Calculations with MACE-MPA-0+D3(BJ) in MACE search 13 crystals that contain gallium for a formation energy of -0.41 eV/atom, within 0.09 eV/atom. One candidate is calculated at a time.

For each candidate, the mean nearest-neighbour distance was calculated earlier. These values appear below.

\begin{tabular}{lr}
\hline
candidate & mean nearest-neighbour distance (Å) \\
\hline
Y2GaInO6 (P-6m2) & 2.071 \\
GaAlN2 (P3m1) & 1.908 \\
Ga6AsP5 (Cm) & 2.363 \\
GdAlGa2O6 (Cm) & 1.883 \\
Al4GaP5 (Imm2) & 2.356 \\
Y2GaInS6 (P-6m2) & 2.514 \\
GaIn3S4 (P3m1) & 2.492 \\
Y2AlGa2N5 (R-3m) & 2.189 \\
GaInSe2 (R3m) & 2.573 \\
AlGaIn2Se2S2 (Pm) & 2.476 \\
Ga3InS4 (Cm) & 2.371 \\
Al2GaIn4P7 (R3m) & 2.430 \\
Al4Ga4PN7 (Cm) & 1.931 \\
\hline
\end{tabular}

Among crystals that contain gallium, a larger mean nearest-neighbour distance mostly goes with a higher formation energy, according to earlier results. The search made use of this.

The search starts with Y2AlGa2N5. The result is -0.96 eV/atom.

This is too low. A crystal with a larger mean nearest-neighbour distance is next. This is Ga6AsP5, with a mean nearest-neighbour distance of 2.363 Å. It gives -0.40 eV/atom.

This is the crystal that was looked for. No further crystals were checked.